The question is which biaxial strain in the (001) plane gives KLaSiS4 (P2_1/m) a density of 3.05 g/cm³, with a tolerance of 0.01 g/cm³. Runs with PBEsol in VASP 6.6.1 settle it. We can run the calculation only at -1.2, 0, +1.2 and +2.4 %.

The first run, at 0 %, gives 3.16 g/cm³. The value so far is too high. Since stretching a crystal usually lowers its density, the next run moves to +1.2 %, which gives 3.11 g/cm³. A linear estimate from the last two runs places the target near +2.6 %. We run at +2.4 %, the closest available setting, and obtain 3.06 g/cm³. This lies within the tolerance, and the search ends after three runs.

All runs from the preceding discussion appear in the table below in the order of their execution.

```
strain (%)  density (g/cm³)
0                      3.16
1.2                    3.11
2.4                    3.06
```